Selection among antimony-doped crystals that contain phosphorus of a crystal with a prescribed change in volume per atom

It is asked which of 10 antimony-doped crystals that contain phosphorus has a change in volume per atom of 2.14 %, within 0.05 %. The change in volume per atom is calculated with PBE in VASP 6.6.1 for one candidate at a time.

Values of the distance to the site's neighbours are available from earlier calculations for all candidates and are summarised in the following table.

| candidate | crystal structure | defect | mean distance to neighbours (Å) |
|---|---|---|---|
| Al2In3P5 | R3m | Sb-doped, cell of 30 atoms | 2.7056 |
| Ga5AsP4 | I-4 | Sb-doped, cell of 40 atoms | 2.6049 |
| InP | zinc blende | Sb-doped, cell of 32 atoms | 2.7830 |
| NiMoP | P-62m | Sb-doped, cell of 27 atoms | 2.4105 |
| Al3Ga3As2P4 | Pmm2 | Sb-doped, cell of 24 atoms | 2.5978 |
| AlGa3P4 | P-4m2 | Sb-doped, cell of 32 atoms | 2.5802 |
| CdSnP2 | R3m | Sb-doped, cell of 28 atoms | 2.6678 |
| Mg4P2Se | P4/mmm | Sb-doped, cell of 28 atoms | 2.7841 |
| Al3InAs3P | R3m | Sb-doped, cell of 48 atoms | 2.6439 |
| Al5GaAs3P3 | Cm | Sb-doped, cell of 24 atoms | 2.6014 |

Earlier results for antimony-doped crystals that contain phosphorus show that those with a larger distance to the site's neighbours mostly have a smaller change in volume per atom. This is used to guide the choice of candidates.

The calculation is first performed for Sb-doped AlGa3P4, yielding a change in volume per atom of 2.32 %.

The value is too high. The next candidate is therefore Sb-doped Ga5AsP4, whose distance to the site's neighbours is larger, at 2.6049 Å, and for which 1.19 % is obtained.

From a straight line through the two most recent results, a distance to the site's neighbours of about 2.5841 Å is expected to meet the target. The next candidate is Sb-doped Al3Ga3As2P4, whose distance to the site's neighbours of 2.5978 Å comes closest, and the result is 2.15 %.

The target of 2.14 % is met within the tolerance, and the search among the crystals ends here.